Adjustment of biaxial strain in the (0001) plane for a prescribed volume per atom of TiSiC2 (P6_3mc)

Calculations with PET-MAD-S 1.6 in UPET 0.3.1 were used to determine the biaxial strain in the (0001) plane at which the volume per atom of TiSiC2 (P6_3mc) reaches 11.615 Å³, within 0.020 Å³. No settings other than -3, -2, -1 and 0 % were considered in the calculations.

First, a run at -3 % is performed, giving 11.331 Å³.

The next run used -1 %, which gave 11.609 Å³. This setting was chosen on the side indicated by physics, since stretching a crystal usually gives it more volume and the preceding value was too low.

This value lies within the tolerance, so the search was concluded after two runs.